For PbS (rock salt), the aim is to locate the pressure at which the volume per atom equals 26.986 Å³ within 0.100 Å³. The runs below were done with MACE-MPA-0 in MACE. Calculations for this entry are available only at 0, 1, 2 and 3 GPa.

The search begins at 3 GPa, where the result is 25.845 Å³. Given that pressure lowers the volume per atom, a result that is too low calls for a move toward 2 GPa. The run there gives 26.272 Å³.

By a linear estimate from the last two runs, the target should lie near 0.3 GPa. Using the closest available setting, 0 GPa, gives 27.257 Å³. Taking a straight line through the previous two runs, the target falls at about 0.6 GPa, and the closest setting that can be used, 1 GPa, produces 26.739 Å³. Between the neighbouring settings 0 GPa and 1 GPa the result passes the target of 26.986 Å³, but neither of them lands within the tolerance. The best available is 1 GPa, which gives 26.739 Å³, and a straight line drawn between the two results meets the target at about 0.5 GPa.

The following table gathers all of these runs in the order in which they were carried out.

| pressure (GPa) | volume per atom (Å³) |
|---|---|
| 3 | 25.845 |
| 2 | 26.272 |
| 0 | 27.257 |
| 1 | 26.739 |